Our aim was to identify, among 14 crystals of space group I-42m, a crystal with a band gap of 0.97 eV to within 0.20 eV. Each candidate's band gap was calculated in turn with PW91 in GPAW 26.7.0. Before these calculations, the crystal structures had been relaxed with PBE. For each candidate we already had the mean atomic mass, as shown in the following table.

| candidate | mean atomic mass (u) |
|---|---|
| Li3AsTe4 | 75.8 |
| HfAu4S4 | 121.6 |
| LuYGa2O6 | 49.9 |
| AlGaIn2N4 | 47.8 |
| Al4BiSb2As | 79.4 |
| Zr3HfO8 | 48.3 |
| Li3PTe4 | 70.3 |
| ZrAu4S4 | 111.9 |
| TiAu4S4 | 107.1 |
| Li3SbTe4 | 81.6 |
| Al8Bi2SbAs5 | 70.6 |
| BaLi2SnSe4 | 73.2 |
| Cu3AsSe4 | 72.7 |
| InTl2SbS4 | 96.7 |

For crystals of space group I-42m, previous results indicate that the band gap tends to be smaller where the mean atomic mass is higher, and the choice of the next candidate followed this trend.

1. The search opened with LuYGa2O6, which gave 3.78 eV.
2. The result was too high. We therefore chose a candidate with a higher mean atomic mass, InTl2SbS4 with 96.7 u, and obtained 0.88 eV.

This brought the search to an end after two runs: InTl2SbS4 gives 0.88 eV, as close to 0.97 eV as required.